In this exercise we look for the share of Ga replaced by In at which GaP (wurtzite) has a band gap of 1.23 eV, within 0.03 eV. The calculations are done with PBE+D3 in CP2K. The crystal structures used here had been relaxed beforehand with another method, PBE. The setting cannot be varied freely here, because results can be obtained at 0, 33.3, 50, 83.3 and 100 % and at no other values.

A first calculation at 0 % yields 1.28 eV.

The value from the first run, made at an extreme setting, is too high. Because no setting lies further out on that side, the search must turn toward the others, and the next run, with 33.3 %, gives 1.14 eV.

No available setting meets the tolerance. The target of 1.23 eV lies between the results for the neighbouring settings 0 % and 33.3 %, but both miss it by too much. Of the two, 0 % comes closest, giving 1.28 eV, and a straight-line interpolation between them places the target at about 12 %.